# Finding a crystal with a wanted elastic constant C11 among crystals of space group R-3m

Among 12 crystals of space group R-3m, we want one with an elastic constant C11 of 154.2 GPa, accepting a deviation of up to 10.0 GPa. The candidates are run one by one with MACE-MPA-0 in MACE.

The table below lists the mean nearest-neighbour distance of each candidate, taken from earlier calculations.

| candidate | mean nearest-neighbour distance (Å) |
|---|---|
| La2GaAgAu4 | 2.9420 |
| NbCrN2 | 2.0959 |
| Zr2CO | 2.3056 |
| ZrHfO4 | 2.2014 |
| MnCoS2 | 2.4248 |
| Ti4VN5 | 2.0994 |
| Al2Ni3Cu3 | 2.4400 |
| Hf8BN3O4 | 2.2541 |
| LaYSb2 | 3.1670 |
| Th2Zn17 | 2.6551 |
| MnAl2B6 | 1.9037 |
| Zr2Co3Ni | 2.5789 |

We let earlier results guide the search. For crystals of space group R-3m, those with a larger mean nearest-neighbour distance have mostly shown a lower elastic constant C11.

1. Our first calculation was for Al2Ni3Cu3. Its elastic constant C11 is 273.5 GPa.
2. The target lies lower, so we went to a crystal with a larger mean nearest-neighbour distance: Th2Zn17, at 2.6551 Å, which gives 155.6 GPa.

This crystal meets the target within the tolerance, so no further candidates were needed after two runs.